**Finding the share of C replaced by Ge that gives SnC (zinc blende) the wanted lattice parameter a**

The question here is what share of C replaced by Ge brings the lattice parameter a of SnC (zinc blende) to 5.189 Å, to within 0.050 Å. Calculations with PBEsol in Quantum ESPRESSO answer it. For this check, the available settings are 0, 25, 50, 75 and 100 %, so the answer has to come from one of those.

Starting at 0 % gives 5.034 Å. The value from the first run is too low, and that run used the end setting of the range. So the only settings worth trying are on the opposite side. With 25 % the result is 5.305 Å. This search ends without a match. The target, 5.189 Å, falls between the results for the neighbouring settings 0 % and 25 %, and neither is close enough. 25 % comes nearest, with 5.305 Å. A linear estimate puts the target at roughly 14 %.